# Target minimum direct gap for AlAs (zinc blende): search over pressure

The pressure is sought at which AlAs (zinc blende) has a minimum direct gap of 1.96 eV, to within 0.01 eV. The minimum direct gap is calculated with WC using FLEUR. The crystal structures had been relaxed beforehand with PBEsol. Calculations are available only at the following settings: 0, 0.5, 1, 1.5 and 2 GPa.

The first run, at 0 GPa, gives 1.85 eV. The first run used the extreme setting at one end of the available range, and its value was already too low. Only settings on one side of it could therefore raise the value, and the next run used 0.5 GPa, which gave 1.91 eV. The linear estimate from the last two runs is about 0.92 GPa. The run is made at 1 GPa, the nearest available setting, and gives 1.96 eV. This is within the tolerance, and the search was stopped after three runs.

Table of all runs, listed in the order in which they were carried out:

| pressure (GPa) | minimum direct gap (eV) |
|---|---|
| 0 | 1.85 |
| 0.5 | 1.91 |
| 1 | 1.96 |